**Searching films that contain phosphorus for a chosen electron affinity**

Using HSE06@PBE in GPAW, we will calculate the electron affinity of 14 films that contain phosphorus one by one until we find one at 4.8 eV, allowing a deviation of 0.1 eV. For the geometry, the structures were taken as relaxed earlier with PBEsol.

Earlier calculations give the band gap of each candidate, listed in the table below.

```
candidate         crystal structure    film  band gap (eV)
Cd2PI(11-20)                    R3m   6.5 Å            2.4
Ga2InP3(11-20)                 P3m1   7.9 Å            1.9
GaAlP2(11-20)                  P3m1   3.8 Å            2.9
BP(110)                 zinc blende   9.6 Å            1.2
Al2InAs2P(100)                I-4m2   8.1 Å            1.7
GaP(11-20)                 wurtzite   7.7 Å            2.4
In2AsP(11-20)                   R3m   8.5 Å            1.7
Al2SbP(11-20)                  P3m1   8.2 Å            1.8
Na3PS4(001)                   I-43m  17.3 Å            3.5
AlGa2In2P5(010)                  Cm   4.0 Å            2.6
AlInAsP(11-20)                  R3m   8.1 Å            1.9
Al2In3As2P3(010)                 Cm   8.2 Å            2.0
Al2InP3(100)                  I-4m2   5.9 Å            1.1
BaSrPI(11-20)                   R3m   6.9 Å            1.4
```

Here a trend helps: among films that contain phosphorus, a larger band gap mostly goes with a smaller electron affinity, according to earlier results. This guides which candidate to try next.

First on the list is Al2InAs2P(100), which gives an electron affinity of 3.9 eV.

This is too low, so a crystal with a smaller band gap is taken next: Al2InP3(100), with 1.1 eV. It gives 4.8 eV.

Here we have found the crystal we wanted, after two runs.